Adjusting the biaxial strain in the (100) plane to obtain a chosen minimum direct gap for Si9Ge3N16 (P1)

To find the biaxial strain in the (100) plane at which Si9Ge3N16 (P1) has a minimum direct gap of 4.048 eV, within 0.020 eV, a series of WC calculations was run in SIESTA. Structural relaxation was carried out in advance with PBE, and the values were calculated for those structures. Runs can be performed at -1.5, -1, -0.5 and 0 %, and at no settings in between.

The search begins at 0 %, with a result of 3.807 eV. The opening run sat at one end of the available settings, and the value it produced was too low. The remaining candidates all lie on one side, so −0.5 % comes next. Its result is 3.927 eV. According to a straight line through the previous two runs, the target lies at about −1.00 %. At −1 %, the setting closest to this, the calculation gives 4.042 eV. The result lies within the tolerance, and the search is complete after three runs.